To find out at which shear strain between [001] and [110] the minimum direct gap of ScInN2 (P4/mmm) equals 0.885 eV within 0.009 eV, a series of PBE runs was made in GPAW with local orbitals. For the structures, we relied on a prior relaxation with PBEsol. We only have calculations at 0, +1.2, +2.4 and +3.6 %, so those are the settings to choose from.

We start at 0 %, which gives 0.926 eV. An extreme setting was tried first. The value there is too high. Only one direction is left open. Setting +1.2 % is run next. It yields 0.904 eV. A straight line through the last two runs reaches the target at about +2.2 %. The nearest available setting is +2.4 %, which gives 0.858 eV. The results for +1.2 % and +2.4 % bracket the target of 0.885 eV, and there is no setting between them. Neither is within the tolerance, so the search stops without a match. The nearest result is 0.904 eV, from +1.2 %. Connecting the two results by a straight line, the target is met at about +1.7 %.